Target: a shear modulus of 87 GPa, within 3 GPa. Candidates: 11 crystals that contain sodium. Each is calculated in turn with SevenNet-0 in SevenNet. Input data: the volume per atom of each candidate, from earlier calculations.

```
candidate,structure,volume per atom (Å³)
Na5In3O4,I4/mmm,17.789
Na4TaO4,I4/m,15.764
NaLiI6O16,P-4,16.576
Na2PNO6,Pm,14.630
Na2AlNiF7,Imma,12.249
NaLiTa2O6,Cmmm,11.937
NaLi2Lu3Rh3Sb3,Imm2,18.382
KNaBi2O6,R3,16.574
NaCo5O3F5,Cm,12.175
Na4Ta3SbO12,P-1,12.046
Na2LiAlF6,Fm-3m,11.281
```

Earlier results for crystals that contain sodium show a trend. Those with a larger volume per atom mostly have a lower shear modulus. This guides the choice of candidates.

The first calculation is for NaLiTa2O6. The result is 98 GPa. The last result is too high. A crystal with a larger volume per atom is next. This is Na2AlNiF7, with a volume per atom of 12.249 Å³. It gives 33 GPa. The value lies below the target. So the next candidate should have a smaller volume per atom. Na4Ta3SbO12 is chosen, at 12.046 Å³. Its result is 89 GPa. This is the crystal looked for. The search concludes.